We want to find the strain along [111] under uniaxial stress at which the mean nearest-neighbour distance of Sc3SnB (Pm-3m) reaches 2.4559 Å, within 0.0009 Å. To answer this, we run LDA calculations in CP2K. We are restricted here to a fixed set of settings, namely -2, -1, 0, +1 and +2 %.

The first run, at 0 %, gives 2.4634 Å.

We know that stretching a crystal usually moves its atoms apart. With the current value too high, this points to −1 % as the next setting, and the run there gives 2.4562 Å.

The result is within the tolerance of the target value, so no further runs are needed. In total the search took two runs.